We want the share of Pt replaced by Pd at which SrPt2 (cubic Laves) has a formation energy of −0.61 eV/atom, within 0.01 eV/atom. To find it, runs are made with PBEsol in GPAW. A run may be requested at 0, 25, 50, 75 and 100 %, but not at any other setting.

We begin at 0 %, which gives −0.82 eV/atom.

With the first run already at an end of the range and its value too low, there was just one direction left to go. Moving that way to 50 % gave −0.72 eV/atom.

We are closer but not yet there. A run further on, at 75 %, yields −0.67 eV/atom.

That was a move in the right direction, though not a large enough one. Going further, to 100 %, gives −0.61 eV/atom.

That is close enough to the target to count, and the search ends here.